**Screening films that contain tellurium for a chosen electron affinity**

This section records a search among 11 films that contain tellurium for one with an electron affinity of 4.38 eV, within 0.04 eV. Each candidate was calculated in turn with LDA in SIESTA. For the structures I relied on a prior relaxation with PBEsol. The table below lists the band gap of each candidate, taken from earlier calculations.

```
candidate        crystal structure    film  band gap (eV)
Sb4Te5Se(010)                   Cm   8.5 Å           0.73
MgTe(11-20)               wurtzite   4.6 Å           3.10
GeSnTe2(110)                P4/mmm  12.2 Å           0.34
BeTe(110)              zinc blende   6.0 Å           1.06
Hg4TeSeS2(010)                  Cm   8.6 Å           0.94
CdHgTeS(11-20)                 R3m   6.6 Å           1.22
Zn3Hg2Te5(100)               I-4m2   6.6 Å           1.32
ZnTe(10-10)                 P6_3mc   3.7 Å           2.13
YCuTe2(11-20)                 P3m1   4.3 Å           1.49
Na2CdSnTe4(100)              I-42m   8.2 Å           0.99
AlInTeC(11-20)                 R3m   5.8 Å           0.30
```

I relied on a trend seen in earlier results for films that contain tellurium: where the band gap is larger, the electron affinity mostly falls.

For the first candidate, Hg4TeSeS2(010), the electron affinity is 4.46 eV. The result lies above the target, so the next candidate was Na2CdSnTe4(100), with a larger band gap of 0.99 eV. Its result is 4.62 eV. Here the result for Na2CdSnTe4(100) went against the rule of thumb, away from the target. Since the band gap does not settle it, the search continues. Since the result is too high, the next candidate has a larger band gap. I chose YCuTe2(11-20) (1.49 eV), which gives 3.60 eV. The linear estimate from the last two results is a band gap of about 1.11 eV. Among the remaining crystals, BeTe(110) with 1.06 eV is nearest, and its result is 4.62 eV. A straight line through the last two results puts the target at a band gap of about 1.16 eV. Of the remaining candidates, CdHgTeS(11-20) comes closest (1.22 eV), and it gives 4.35 eV. So this is the crystal that the search was meant to find, reached after five runs.